## A target minimum direct gap among crystals that contain boron

The aim is to find, among 8 crystals that contain boron, a crystal whose minimum direct gap comes to 3.52 eV within 0.20 eV. The minimum direct gap of one candidate at a time is calculated with PBEsol in GPAW. The crystal structures used here had already been relaxed with PBE before these calculations were run.

Each candidate's mean atomic mass was already known, and these values are collected below.

```
candidate   structure  mean atomic mass (u)
InB3O6             C2                    24
GaBSbAs           R3m                    69
B4SbP3          P-43m                    32
CsBe2BO3F2        R32                    28
Ga4B3P7            Cm                    38
Be2TlBO3F2        R32                    35
Na7LiB4O10         P1                    17
ScAl2BP4         P3m1                    29
```

The choice of candidates followed a trend seen in earlier results for crystals that contain boron, where a higher mean atomic mass mostly comes with a smaller minimum direct gap.

Calculating B4SbP3 first yields a minimum direct gap of 0.80 eV.

Since the value lies below the target, the search moves to a lower mean atomic mass and takes InB3O6 (24 u), which yields 3.45 eV.

The search ends with InB3O6, whose value of 3.45 eV meets the target after two runs in total.